### Which strain along [0001] under uniaxial stress brings NbC (WC type) to the desired density

At which strain along [0001] under uniaxial stress does the density of NbC (WC type) reach 7.75 g/cm³, within 0.01 g/cm³? To answer this I ran calculations with PBEsol in VASP. Only the settings -1.6, -0.8, 0, +0.8 and +1.6 % can be run, and no values in between.

The starting point was 0 %, where the result was 7.69 g/cm³. With the result too low, I relied on the fact that stretching a crystal usually lowers its density. That points towards -1.6 %, which gave 7.75 g/cm³. As this is within the tolerance, no further runs were needed. The search took two runs in total.